Calculations with HSE06 in VASP are used to find, among 12 films with (11-20) faces that contain phosphorus, a crystal whose electron affinity equals 4.16 eV to within 0.06 eV. Only one candidate is calculated at a time. All calculations were performed on structures previously relaxed with PBEsol.

Values of band gap from earlier calculations are given below for all candidates.

```
candidate          crystal structure                    film  band gap (eV)
GaInAsP(11-20)                   R3m                   4.1 Å            2.4
AlGa4As3P2(11-20)                R3m                   7.9 Å            1.7
Ga4AsPN2(11-20)                    –   7 Å, P at the surface            1.3
Ga3SbAsP(11-20)                 P3m1                   6.1 Å            0.8
MgZnPI(11-20)                   P3m1                   6.4 Å            2.5
AlGaInP3(11-20)                 P3m1                   7.9 Å            2.0
In4BiSbP2(11-20)                   –  9 Å, Bi at the surface            1.5
GaBP2(11-20)                    P3m1                   5.2 Å            0.7
In3As2P(11-20)                  P3m1                   6.4 Å            1.0
CsKZn2P2(11-20)                    –  8 Å, Cs at the surface            2.0
Al5As2P3(11-20)                  R3m                   7.9 Å            1.9
AlInSbP(11-20)                  P3m1                   8.5 Å            2.0
```

For films with (11-20) faces that contain phosphorus, a larger band gap has been found in earlier results to go mostly with a smaller electron affinity, and the selection was guided accordingly.

The first candidate is GaInAsP(11-20), for which an electron affinity of 3.34 eV is obtained.

This result is too low, so a crystal with a smaller band gap is taken next: Al5As2P3(11-20), with a band gap of 1.9 eV. It gives 4.12 eV.

This is within the tolerance of the target, 4.16 eV, and this crystal is therefore identified as the one sought. The search ended after two runs.